**Matching a wanted net spin moment per atom across films that contain molybdenum**

We search 11 films that contain molybdenum for a net spin moment per atom of 0.753 μB, allowing 0.020 μB. One candidate at a time is calculated with PBEsol in VASP.

Previous calculations supply the mean nearest-neighbour distance for all candidates. They are collected in the following table.

| candidate | crystal structure | film | mean nearest-neighbour distance (Å) |
|---|---|---|---|
| Mo3Si3S2O10(100) | – | 10 Å, S at the surface | 1.86 |
| Fe3Mo(0001) | P6_3/mmc | 8.1 Å | 2.44 |
| MoO2(001) | P4_2/mnm | 7.9 Å | 1.90 |
| FePt2Mo(110) | P4/mmm | 5.7 Å | 2.65 |
| V3Mo3Se2O10(010) | – | 10 Å, Se at the surface | 1.98 |
| Fe3Ni2Mo3(111) | – | 8 Å, Mo at the surface | 2.42 |
| Cr3Mo2B10(11-20) | – | 7 Å, Mo at the surface | 1.86 |
| Co3Mo(0001) | P6_3/mmc | 8.1 Å | 2.43 |
| Nb3MoN4(10-10) | – | 10 Å, Mo at the surface | 2.14 |
| Nb2Mo3Si10(100) | – | 8 Å, Nb at the surface | 2.58 |
| CoPt2Mo(110) | – | 8 Å, Mo at the surface | 2.58 |

For films that contain molybdenum, earlier results link mean nearest-neighbour distance and net spin moment per atom: where the mean nearest-neighbour distance is larger, the net spin moment per atom is mostly larger. This trend guides the choice. The calculation for Fe3Ni2Mo3(111), the first candidate, gives 0.525 μB. The value falls short of the target. A crystal with a larger mean nearest-neighbour distance is next, FePt2Mo(110) with 2.65 Å, and it gives 0.749 μB. The match is within the tolerance, so the search over crystals is complete.